**Biaxial strain in the (100) plane and the mean nearest-neighbour distance of MgCo2O4 (Pmmn)**

This section asks one question. What biaxial strain in the (100) plane gives MgCo2O4 (Pmmn) a mean nearest-neighbour distance of 1.8978 Å, within 0.0010 Å? Runs with PET-OMAD-S in UPET settle it. We can compute results at -3.6, -2.4, -1.2 and 0 %, and at no other setting.

The first run, at 0 %, gives 1.9038 Å.

The current result is too high. Because stretching a crystal usually moves its atoms apart, the search turned to -1.2 %, which gave 1.8980 Å.

This is within the tolerance, and the search ends.